At what biaxial strain in the (100) plane does the effective electron mass of ScTaO4 (P2_1) equal 1.44 mₑ to within 0.02 mₑ? This is determined by LDA calculations in GPAW 26.7.0. Structures: relaxed with PBEsol prior to these calculations. Calculations are available only at the following settings: 0, +1.5, +3 and +4.5 %.

At 0 % the calculation yields 1.93 mₑ. An extreme setting was used first and gave a value above the target. The search is thus confined to the settings on the opposite side, of which +3 % is taken next. It yields 1.55 mₑ. Assuming a straight line through the last two results, the target lies near +3.9 %. The run is made at the closest available setting, +4.5 %, and gives 1.44 mₑ. The result lies within the tolerance, so the search ends here.

All runs described above are listed below in the order in which they were made.

| strain (%) | electron mass (mₑ) |
|---|---|
| 0 | 1.93 |
| 3 | 1.55 |
| 4.5 | 1.44 |